The strain along [11-20] under uniaxial stress at which ScCuTe2 (P3m1) has a density of 5.779 g/cm³ (tolerance 0.004 g/cm³) is determined from a series of PBE calculations with GPAW. Calculations are available only at -2, -1, 0, +1 and +2 %.

At +1 %, the calculation yields 5.725 g/cm³.

It is known that stretching a crystal usually lowers its density. As the value so far is too low, the search continued with 0 %. The result was 5.745 g/cm³.

A straight line through the last two runs reaches the target at about -1.7 %. The nearest available setting is -2 %, which gives 5.787 g/cm³.

Since the results at -2 % and 0 % bracket the target, -1 % is tried next and gives 5.766 g/cm³.

The search ends without a match. Settings -2 % and -1 % are neighbours and their results enclose 5.779 g/cm³, yet both fall outside the tolerance. Closest: -2 %, 5.787 g/cm³. Interpolated setting for the target: about -1.6 %.

The following table lists all runs, ordered by time of execution.

```
strain (%)	density (g/cm³)
1	5.725
0	5.745
-2	5.787
-1	5.766
```